Calculations with PBEsol in VASP 6.6.1 determine the share of K replaced by Li at which the Debye temperature of KI (rock salt) comes to 136 K, within 2 K. Calculations are available only at 0, 25, 50, 75 and 100 %.

A first run at 0 % yields 131 K. The first run sat at one end of the settings and fell short of the target. Only one side is left to search, so 25 % comes next, with 140 K. No setting meets the tolerance. The target 136 K lies between the results for 0 % and 25 %, but neither is close enough. The nearest is 25 %, with 140 K. Linear interpolation reaches the target at about 14 %.